Among 13 crystals of space group Pmmm, the aim is to find one with a Young's modulus of 121 GPa, within 10 GPa, calculating one candidate at a time with PET-OMAD-S in UPET. For each candidate, the mean nearest-neighbour distance is already known from earlier calculations and is given in the following table.

| candidate | mean nearest-neighbour distance (Å) |
|---|---|
| TiNbSiGe | 2.578 |
| TiTaMo2 | 2.704 |
| Ag3AuPd3Sb | 2.782 |
| TiNb7N8 | 2.164 |
| Zn2PdPt | 2.639 |
| Li3Cu3AsN | 2.042 |
| HfWO4 | 2.024 |
| Ti2TaNbSi4 | 2.560 |
| Hf3Ti5N8 | 2.136 |
| CsPbI2Cl | 3.211 |
| AlGaCu | 2.491 |
| TiTaNb2 | 2.813 |
| YSc2AlN4 | 2.170 |

Within crystals of space group Pmmm, earlier results show that the Young's modulus is mostly lower where the mean nearest-neighbour distance is larger. This tendency guides the selection.

First, TiTaNb2 is calculated, giving a Young's modulus of 57 GPa.

Too low a result points to a smaller mean nearest-neighbour distance, and Zn2PdPt, at 2.639 Å, is calculated next, yielding 172 GPa.

From a straight line through the last two points, a mean nearest-neighbour distance of about 2.716 Å should meet the target. The nearest candidate left is TiTaMo2, at 2.704 Å, giving 126 GPa.

This crystal is therefore the one that was sought.